We want to know at what biaxial strain in the (0001) plane the mean nearest-neighbour distance of TaWSeS3 (P3m1) comes to 2.4534 Å, give or take 0.0010 Å. To find out, we run PBE+D3(BJ) in VASP 6.6.1. You can pick from -2, -1, 0, +1 and +2 %, and no other settings are possible for the runs.

At 0 %, our first calculation gives 2.4578 Å. A value that is too high has to be corrected, and because stretching a crystal usually moves its atoms apart, the correction means going to −1 %. That run gives 2.4508 Å. No available setting hits the target. The settings −1 % and 0 % are neighbours, and 2.4534 Å falls between their results without either coming close enough. The best we have is −1 %, which gives 2.4508 Å. Interpolating linearly between them, the target would be reached at about −0.6 %.